For BaLiLaTeO6 (F-43m) we set out to find the pressure at which its minimum direct gap reaches 4.19 eV, within 0.03 eV, by calculation with r2SCAN in VASP. Only the settings 0, 4, 8 and 16 GPa were available for runs, and no values between them have been computed.

At 0 GPa, the first calculation returned 4.00 eV. After the first run, made at an extreme of the range, came out too low, the direction of the search was fixed, and the following run at 4 GPa produced 4.19 eV. This brought the search to an end after two runs: the setting 4 GPa gives 4.19 eV, as close to 4.19 eV as required.